Using VASP with PBEsol, we search for the pressure at which the elastic constant C11 of LaPb3 (Cu3Au type) comes to 89.20 GPa within 2.00 GPa. The calculations are limited to a fixed set of settings, namely 0, 2, 4 and 8 GPa.

Our first run is at 0 GPa and gives 76.24 GPa.

With the first run already at an end of the range and its value too low, there was just one direction left to go. Moving that way to 2 GPa gave 88.38 GPa.

Since this lies within the tolerance, no further runs are needed.